# Selecting among crystals that contain aluminium by formation energy

Among 12 crystals that contain aluminium, the one with a formation energy of -0.55 eV/atom, within 0.08 eV/atom, was sought by calculating one candidate after another with vdW-DF-C09 in SIESTA. The following table gathers the mean nearest-neighbour distance of the candidates, taken from earlier calculations.

| candidate | structure | mean nearest-neighbour distance (Å) |
|---|---|---|
| MgAl2SiO6 | P-6m2 | 1.8064 |
| La2Al4Ni3Ag3 | Amm2 | 2.6307 |
| TiAl2Bi3O9 | P4/mmm | 2.0529 |
| Al3S4 | Fd-3m | 2.3496 |
| Al5As2P3 | R3m | 2.4058 |
| Ti4AlW2Sn | R-3m | 2.7186 |
| Ti2Al6CuPt3 | Cmmm | 2.7072 |
| Hf5Al2C3 | R-3m | 2.3990 |
| La2Al4Cu3Ag3 | Amm2 | 2.7067 |
| Al2Ge2S5 | P-3m1 | 2.5230 |
| Al7As3P4 | R3m | 2.4105 |
| Nb3AlCuMo3 | Pmm2 | 2.5626 |

For crystals that contain aluminium, previous results indicate that the formation energy is mostly higher when the mean nearest-neighbour distance is larger, and the search made use of this. The search begins with La2Al4Ni3Ag3, which gives a formation energy of -0.36 eV/atom. Being too high, the result leads to Nb3AlCuMo3, a candidate with a smaller mean nearest-neighbour distance of 2.5626 Å. Its calculation gives -0.01 eV/atom. Contrary to the rule of thumb, Nb3AlCuMo3 takes the value further from the target, which shows that the mean nearest-neighbour distance does not decide everything, and the search continues. Being too high, the result leads to Hf5Al2C3, a candidate with a smaller mean nearest-neighbour distance of 2.3990 Å. Its calculation gives -0.85 eV/atom. From a straight line through the last two results, the target should lie at a mean nearest-neighbour distance of about 2.4574 Å. Among the remaining crystals, Al7As3P4, at 2.4105 Å, is closest and gives -0.54 eV/atom. This is the crystal that was sought, and the search ends here.